Pressure that gives Sr2HfSnO6 (P4/mmm) the wanted density

This run series determines the pressure at which the density of Sr2HfSnO6 (P4/mmm) reaches 6.959 g/cm³, within 0.010 g/cm³. Each run is a PBE calculation in CP2K. Calculations are restricted to the settings 0, 2, 4 and 6 GPa.

The starting setting is 0 GPa. The calculated value there is 6.693 g/cm³. The value so far is too low. Since pressure raises the density, the next setting is taken from the side this points to. That setting is 2 GPa. It gives 6.784 g/cm³.

A straight line through the last two runs reaches the target at about 5.8 GPa. The nearest available setting is 6 GPa. The run at 6 GPa gives 6.953 g/cm³. This value lies within the tolerance. The search is complete after three runs.

The following table summarizes every run. Rows follow the order in which the runs were made.

| pressure (GPa) | density (g/cm³) |
|---|---|
| 0 | 6.693 |
| 2 | 6.784 |
| 6 | 6.953 |